# Which biaxial strain in the (001) plane gives the wanted density for KAlRu2O6 (Imm2)

For KAlRu2O6 (Imm2), I need the biaxial strain in the (001) plane that brings the density to 5.438 g/cm³, within 0.005 g/cm³. The runs use MACE-MPA-0 in MACE. Runs are possible at -1, -0.5, 0, +0.5 and +1 % only.

The first run, at 0 %, gives 5.425 g/cm³. Current result: too low. Because stretching a crystal usually lowers its density, the next setting is -1 %. It gives 5.479 g/cm³. The target lies between the results at -1 % and 0 %, so I try -0.5 %. It gives 5.452 g/cm³. The search ends without a match. -0.5 % and 0 % are neighbouring settings whose results bracket 5.438 g/cm³, yet both miss the tolerance. I keep 0 % as the closest, at 5.425 g/cm³. Interpolating linearly, 5.438 g/cm³ would be reached at about -0.24 %.